Our task is to find the pressure that brings the minimum direct gap of Ba2TeO (P3m1) to 1.07 eV, within 0.01 eV. Each trial is a calculation with PBE, run in CP2K. Runs can only be made at 0, 1.5, 3 and 4.5 GPa.

The first run, at 0 GPa, gives 1.25 eV. The first setting tried was the outermost one available. The value it produced was too high. Only one direction is left open. The next run uses 1.5 GPa and returns 1.16 eV. Following the straight line through the last two runs leads to about 3.0 GPa. So the next run is at 3 GPa, which yields 1.07 eV. We are now within the tolerance, and the search is complete.

The runs described so far are gathered below. Each row is one run, listed in the order in which it was made.

| pressure (GPa) | minimum direct gap (eV) |
|---|---|
| 0 | 1.25 |
| 1.5 | 1.16 |
| 3 | 1.07 |